A target shear modulus: choosing among crystals of space group P4/mmm

To find which of 10 crystals of space group P4/mmm has a shear modulus of 41.47 GPa, within 5.00 GPa, we run PET-OMat-S calculations in UPET on one candidate at a time. Here is the mean nearest-neighbour distance of each candidate, as found in earlier calculations.

```
candidate  mean nearest-neighbour distance (Å)
TaMoC2                                    2.21
PdRuSi2                                   2.58
CuGeTe2                                   2.87
NaCuCl2                                   2.67
Ti3NbN4                                   2.11
Ga2Co                                     2.51
CsYSn2O6                                  2.22
ZrCrN2                                    2.20
InCu2Au                                   2.77
Al5Cu3Pt2                                 2.62
```

We can use a trend from earlier results: in crystals of space group P4/mmm, a larger mean nearest-neighbour distance usually comes with a lower shear modulus.

Candidate one is InCu2Au, and its shear modulus is 29.47 GPa. That is too low, so the next crystal should have a smaller mean nearest-neighbour distance: NaCuCl2, with 2.67 Å. It gives 14.19 GPa. NaCuCl2 does not follow the rule of thumb, since its result is further from the target. So mean nearest-neighbour distance is only a rough guide, and the search continues. Since the value is too low, the next candidate has a smaller mean nearest-neighbour distance: Ga2Co with 2.51 Å, giving 52.73 GPa. From the last two results, a linear estimate gives a mean nearest-neighbour distance of about 2.56 Å. We take PdRuSi2, the nearest remaining crystal at 2.58 Å, and get 39.21 GPa. That is close enough to the target of 41.47 GPa, so this crystal is the answer.